At which biaxial strain in the (001) plane does the density of Si2P2O (Cmc2_1) equal 2.400 g/cm³, within 0.008 g/cm³? Calculations with MACE-MPA-0 in MACE settle it. Settings are fixed in advance. They are -2, -1, 0, +1 and +2 %, and runs are possible at these only.

First run: at 0 %, the value is 2.359 g/cm³. The value so far is too low. It is known that stretching a crystal usually lowers its density. The next setting is therefore -1 %. It gives 2.397 g/cm³. This lies within the tolerance. The search took two runs.